It is to be determined which of 11 crystals of three elements reaches a band gap of 1.5 eV, with a tolerance of 0.2 eV. The calculations are run one candidate at a time in the unnamed plane-wave code, with r2SCAN+D3(BJ)-ATM.

The formation energy of each candidate, known from earlier calculations, is listed in the table below.

| candidate | formation energy (eV/atom) |
|---|---|
| In2Cd3Ag3 (Fmmm) | 0.0052 |
| Mg4VO5 (I4/m) | -2.8467 |
| Pt8SiGe3 (P4/mmm) | -0.5162 |
| Li2TiF6 (P4_2/mnm) | -3.5213 |
| Cs2PtBr6 (Fm-3m) | -1.4214 |
| Nb2Br5Cl3 (Cm) | -1.3825 |
| Cd4TeSe3 (P3m1) | -0.6761 |
| ZrHfO4 (Pmmn) | -3.7713 |
| TeH3C4 (P2_1/c) | 0.1711 |
| Mg4Se3S (Pm-3m) | -1.5386 |
| TaSiC2 (P3m1) | -0.1091 |

Previous calculations on crystals of three elements mostly show a smaller band gap for those with a higher formation energy. The search was guided accordingly.

First, Pt8SiGe3 is tried, giving 0.0 eV. The value lies below the target, and a candidate with a lower formation energy is taken: Mg4Se3S (-1.5386 eV/atom), which gives 2.6 eV. Fitting a straight line to the last two results gives a formation energy of about -1.1060 eV/atom. So Nb2Br5Cl3 is next, at -1.3825 eV/atom. Its result is 1.1 eV. With the result below the target, Cs2PtBr6 is calculated next, as its formation energy of -1.4214 eV/atom is lower. This yields 1.5 eV. This crystal is therefore the one that was sought, and the search ends after four runs.